### Control of density in Fe2CoNi4Pt (Pmm2) by strain along [010] under uniaxial stress

The aim is to find the strain along [010] under uniaxial stress that brings the density of Fe2CoNi4Pt (Pmm2) to 10.88 g/cm³ with a tolerance of 0.01 g/cm³. Calculations are carried out at the EAM level in LAMMPS. The search is restricted to the discrete settings 0, +1.5, +3 and +4.5 %.

At 0 %, the first run returns 10.98 g/cm³. The present value is too high. Because stretching a crystal usually lowers its density, the appropriate next setting is +3 %, and this yields 10.92 g/cm³. A linear estimate from the two latest runs gives approximately +5.0 %. Running at the nearest available setting, +4.5 %, yields 10.88 g/cm³. As this matches 10.88 g/cm³ within the tolerance, the procedure is complete after three runs.